The question here is which of 13 crystals of space group P3m1 has a minimum direct gap of 1.0 eV, to within 0.1 eV. We calculate the minimum direct gap for one candidate at a time with PBEsol in VASP. For the structures, we used geometries relaxed with PBE.

For every candidate, the mean atomic mass is known in advance and is listed below.

```json
[
  {"candidate": "Mg4Te3Se", "mean atomic mass (u)": 69.87},
  {"candidate": "MgZn5Cd2Te8", "mean atomic mass (u)": 99.80},
  {"candidate": "Al3InB2N6", "mean atomic mass (u)": 25.12},
  {"candidate": "HfSi5C6", "mean atomic mass (u)": 32.58},
  {"candidate": "Al2SbAs", "mean atomic mass (u)": 62.66},
  {"candidate": "Zn3TeSeS", "mean atomic mass (u)": 72.46},
  {"candidate": "Y3GaN4", "mean atomic mass (u)": 49.06},
  {"candidate": "CaGaGeH", "mean atomic mass (u)": 45.86},
  {"candidate": "MgZn2O3", "mean atomic mass (u)": 33.84},
  {"candidate": "GaInP2", "mean atomic mass (u)": 61.62},
  {"candidate": "ZnCd2SeS2", "mean atomic mass (u)": 72.22},
  {"candidate": "YAl2N3", "mean atomic mass (u)": 30.82},
  {"candidate": "Si5GeC6", "mean atomic mass (u)": 23.76}
]
```

Among crystals of space group P3m1, a higher mean atomic mass has mostly gone with a smaller minimum direct gap in earlier results. We use this to choose the next candidate.

1. For MgZn5Cd2Te8, the first candidate, the calculated minimum direct gap is 0.8 eV.
2. Too low, then, so we look for a lower mean atomic mass and pick Zn3TeSeS (72.46 u). The result is 0.2 eV.
3. Contrary to the rule of thumb, Zn3TeSeS takes us further from the target. The mean atomic mass evidently does not decide everything, and we carry on. Since the value is too low, a crystal with a lower mean atomic mass comes next. That is CaGaGeH, at 45.86 u, and it yields 0.7 eV.
4. The linear estimate from the last two results is a mean atomic mass of about 29.90 u. The closest remaining candidate is YAl2N3, at 30.82 u, which gives 2.6 eV.
5. This is above the target, so we move to a crystal with a higher mean atomic mass, namely MgZn2O3 (33.84 u), which gives 1.1 eV.

This crystal is the one sought, which ends the search after five runs.